We search 11 crystals that contain aluminium for one with a band gap of 5.583 eV. A deviation of up to 0.200 eV is accepted. Each candidate is calculated in turn with r2SCAN in the unnamed plane-wave code.

The table below gives the mean nearest-neighbour distance for each candidate. These values come from earlier calculations.

```
candidate	structure	mean nearest-neighbour distance (Å)
AlGa2SbP2	Imm2	2.43
Al2AgAu	P-1	2.62
Al3NiRu2	Cmmm	2.52
Y3Al2N5	Immm	2.21
AlIn2BP4	Cm	2.23
Zn2AlAgO4	I-42m	1.89
ScAl3O6	R-3	1.88
AlGaCu2Se4	I-4	2.41
Mn3AlNi4	Im-3m	2.52
AlGa2Sb3	I-4m2	2.66
NaAlS2	I-42d	2.39
```

Earlier results for crystals that contain aluminium show a pattern. Those with a larger mean nearest-neighbour distance mostly have a smaller band gap. This guides our choice among them.

The first crystal tried is Zn2AlAgO4. The result is 0.767 eV.

The result is too low. The search moves to a smaller mean nearest-neighbour distance. The next candidate is ScAl3O6, at 1.88 Å. It yields 5.601 eV.

This value is close enough to 5.583 eV. The search is complete after two runs.